Problem: find the strain along [001] under uniaxial stress for which the band gap of SnO2 (rutile) is 2.939 eV, within 0.020 eV. Method: calculations with HSE06@PBE, carried out in GPAW. The geometry of each crystal was taken from a previous relaxation with PBEsol. Runs are possible at -3, -1.5, 0, +1.5 and +3 % and at no other setting.

The search begins with a run at 0 %, which gives 2.724 eV.
The first result falls short of the target. A second point is needed to see the direction, so we calculate at -1.5 % and get 2.829 eV.
A straight line through the last two runs reaches the target at about -3.1 %. The nearest available setting is -3 %, which gives 2.932 eV.
That result is close enough to 2.939 eV, and the search stops after three runs.